Setting the minimum direct gap of Si2SnO6 (C2) by biaxial strain in the (010) plane

Target: a minimum direct gap of 3.30 eV for Si2SnO6 (C2), tolerance 0.01 eV. Variable: biaxial strain in the (010) plane. Calculations: PBE in VASP 6.6.1. The set of permitted settings is -2.4, -1.2, 0, +1.2 and +2.4 %. Runs outside this set are not possible.

The search starts at 0 %, which gives 3.41 eV. The result is above the target. A second run at -1.2 % is needed to see which way to go, and it gives 3.45 eV. By a linear estimate, the target lies at about +3.3 %. Running at the nearest available setting, +2.4 %, gives 3.31 eV. This is within tolerance of the target, and the search ends.

Runs described above, in the order in which they were made:

| strain (%) | minimum direct gap (eV) |
|---|---|
| 0 | 3.41 |
| -1.2 | 3.45 |
| 2.4 | 3.31 |